Which biaxial strain in its plane gives PtSn2Se5S (single layer) a minimum direct gap of 1.270 eV, within 0.006 eV? We find out by calculation with PBEsol in VASP. Only the settings 0, +1.5, +3 and +4.5 % are open to us.

We begin at 0 %. The result is 1.170 eV.

The first run used an extreme setting. Its value is too low. Only settings on one side remain. The next run uses +3 %. It gives 1.273 eV.

The target was 1.270 eV. This result lies within the tolerance, so we stop after two runs.